This report tracks a search: we vary the pressure for TaRuS4 (P2_1/c) until its density reaches 7.4 g/cm³ within 0.1 g/cm³, calculating with PBE in Quantum ESPRESSO. We restrict the search to 0, 5, 10 and 15 GPa, since the setup allows runs at these settings only.

We start at 0 GPa and get 6.7 g/cm³.

The current value is too low, and pressure raises the density. The next run therefore uses 10 GPa and returns 7.1 g/cm³.

A linear estimate from the last two runs puts the target near 17.5 GPa. We run the nearest available setting, 15 GPa, and get 7.3 g/cm³.

That meets the tolerance, and the search for 7.4 g/cm³ ends here.